Effective hole mass screening of crystals that contain zinc

We search 11 crystals that contain zinc for an effective hole mass of 0.17 mₑ within 0.02 mₑ, running PBEsol in FLEUR on one candidate after another.

The table below lists the band gap of each candidate from earlier calculations.

```
candidate,band gap (eV)
ScZnInO4 (R3m),1.792
MgZnSe2 (R3m),1.566
ZnHgS2 (P3m1),0.382
SrZnAsF (P4/nmm),0.693
Zn4Te2SeS (Amm2),0.844
Zn2AlInP2S2 (R3m),0.934
Zn2AsI (R3m),0.298
ZnBeS2 (P3m1),2.945
ZnCdSe2 (P-4m2),0.729
ZnPbTeSe (P3m1),0.454
Mg2Zn2SeS3 (P3m1),1.956
```

Earlier results for crystals that contain zinc show that a larger band gap mostly goes with a larger effective hole mass. This guides the choice of the next candidate. The first candidate is Mg2Zn2SeS3, with an effective hole mass of 0.58 mₑ. That is too high, so the next candidate has a smaller band gap: MgZnSe2, at 1.566 eV. It gives 0.30 mₑ. Too high. The next choice is Zn2AlInP2S2, with a smaller band gap of 0.934 eV, and it returns 0.29 mₑ. To bring the value down, we pick a crystal with a smaller band gap, ZnCdSe2 at 0.729 eV. It gives 0.17 mₑ. That value meets the target, which identifies this crystal and ends the search.